Calculations with r2SCAN in VASP determine which biaxial strain in the (001) plane brings the in-plane stress of ZrHf3O8 (P1) to -3.55 GPa, within 0.70 GPa. The available settings are restricted to -1.5, -0.75, +0.75 and +1.5 %.

A first calculation at +0.75 % gives 3.50 GPa.

So far the result is too high. It is known that more stretching needs more tensile stress. The next setting is therefore -0.75 %, and it yields -3.44 GPa. That lies within the tolerance, so no further run is needed. Total: two runs.